Matching a given minimum direct gap among crystals of space group C2/m

The aim is to find which of 9 crystals of space group C2/m has a minimum direct gap of 3.08 eV, within 0.10 eV. The minimum direct gap is calculated for one candidate at a time with LDA in CP2K.

The candidates and their mean nearest-neighbour distances, taken from earlier calculations, are as follows.

| candidate | mean nearest-neighbour distance (Å) |
|---|---|
| CdSn3O4 | 2.17 |
| As2Se3 | 2.53 |
| SiSn | 2.45 |
| ZrTiO4 | 1.94 |
| Sc6GaInN8 | 2.17 |
| AlB2N3 | 1.49 |
| MgAs2O6 | 1.73 |
| B2PN | 1.55 |
| Sc6AlInN8 | 2.15 |

The choice was guided by a trend found in earlier results for crystals of space group C2/m: where the mean nearest-neighbour distance is larger, the minimum direct gap is mostly smaller.

Starting with MgAs2O6, the calculated value is 2.72 eV. The value falls short of the target. The next candidate therefore has a smaller mean nearest-neighbour distance: B2PN, at 1.55 Å, which gives 0.99 eV. The result for B2PN moved away from the target, contrary to the rule of thumb, so the mean nearest-neighbour distance does not alone determine the outcome. The search continues. To raise the result, a candidate with a smaller mean nearest-neighbour distance is selected: AlB2N3 (1.49 Å), giving 3.16 eV. This crystal is therefore the one sought.